For Si4SnC5 (I-4m2), runs with PBE in Quantum ESPRESSO search for the biaxial strain in the (001) plane that brings the in-plane stress to 2.63 GPa, within 0.60 GPa. Runs are possible only at -1.5, -0.75, +0.75 and +1.5 %.

Starting at -0.75 % yields -2.87 GPa.

So far the result is too low. Because more stretching needs more tensile stress, the search turns to +1.5 %. The run there gives 5.30 GPa.

From the last two results, a straight line suggests roughly +0.76 %. The nearest choice is +0.75 %, which gives 2.72 GPa.

The target of 2.63 GPa is met within the tolerance, and the search is complete after three runs.